The electronic permittivity of crystals that contain sulfur: a search for a target value

The task is to find, among 12 crystals that contain sulfur, one whose electronic permittivity equals 4.9 within 0.1. Calculations with r2SCAN in the unnamed code are done one candidate at a time.

The table below gives the band gap of each candidate, taken from earlier calculations.

\begin{tabular}{lrr}
\hline
candidate & structure & band gap (eV) \\
\hline
Tl3AsS3 & R3m & 1.34 \\
NaCdAgSiS4 & I-4 & 1.92 \\
Ga4Te2Se3S & Cm & 2.08 \\
La2HS2F & P-6m2 & 2.40 \\
LiGaSnS4 & I-4 & 2.75 \\
Ca2AlAgS4 & I-42m & 2.44 \\
GaAg2BSe3S & P1 & 1.56 \\
MgCd3Se2S2 & Cmm2 & 1.74 \\
BaWS4 & I4\_1/a & 1.77 \\
HfZnCu2S4 & I-42m & 1.47 \\
Li8S3O & Pm-3m & 3.55 \\
MgCd5S6 & Cm & 1.89 \\
\hline
\end{tabular}

Among crystals that contain sulfur, a larger band gap mostly goes with a lower electronic permittivity. We use this to guide the search. First, MgCd5S6 is calculated. Its electronic permittivity is 5.1. The result lies above the target. We therefore turn to a crystal with a larger band gap: NaCdAgSiS4, at 1.92 eV. Its value is 4.8. This is the crystal we were looking for.